Solution: choosing the share of Al replaced by In that gives Al4Sb3As (Amm2) its wanted lattice parameter c

Using PET-OMAD-S in UPET, runs at several settings of share of Al replaced by In are made until the lattice parameter c of Al4Sb3As (Amm2) lies within 0.0400 Å of 12.6447 Å. The setting must be one of 0, 25, 50, 75 and 100 %, as no other runs are possible.

The first run, at 50 %, gives 12.4691 Å. That is too low, and one run alone does not show which way to go, so a second run is made at 25 %. It gives 12.2621 Å. From the last two runs, a linear estimate gives about 71 %. Of the settings available, 75 % is nearest: 12.6368 Å. Since this lies within the tolerance of the target value, no further runs are needed.